We look for a formation energy of −3.2493 eV/atom, within 0.1000 eV/atom, among 9 crystals that contain calcium. Each candidate is calculated in turn with PBEsol in VASP 6.6.1. The mean nearest-neighbour distance of each candidate is known from earlier calculations:

```
candidate     structure  mean nearest-neighbour distance (Å)
Ca2AuC             Cmcm                               2.6113
CaZn2SeS2          P3m1                               2.3884
Ca2Si2As3Br3         Cm                               2.5487
Ca2MgSbN         P4/mmm                               2.4790
CaCu2GeTe4         Ama2                               2.6219
SrCa2Ti3O9         Amm2                               2.0002
SrCaMo2O6        P4/mmm                               2.1237
CaTa2SnO7          Imma                               2.0594
Ca2In2O5           C2/c                               2.1489
```

In previous results for crystals that contain calcium, the formation energy is mostly higher when the mean nearest-neighbour distance is larger. That trend guides which candidate to try.

First calculated: CaTa2SnO7, giving −2.7213 eV/atom.

Since the value lies above the target, we take SrCa2Ti3O9, whose mean nearest-neighbour distance is smaller at 2.0002 Å. Its result is −3.2471 eV/atom.

So this crystal meets the target −3.2493 eV/atom, and no further candidates need to be checked.